This section follows a search for the biaxial strain in the plane normal to [001] that gives ZnGeAs2 (chalcopyrite) an energy above the undeformed crystal of 8 meV/atom, within 1 meV/atom, the energy above the undeformed crystal being calculated with PBEsol in the unnamed code. It should be kept in mind that the available settings are restricted to -3, -2.25, -1.5 and −0.75 %, and no calculation can be performed between or beyond them.

A first calculation at −3 % yields 14 meV/atom. It is known that the energy rises as the crystal is deformed further. With the current value too high, this fixes the side on which the search must continue, and the run with −2.25 % returned 8 meV/atom. The result falls within the tolerance of the target, and the search is complete after two runs.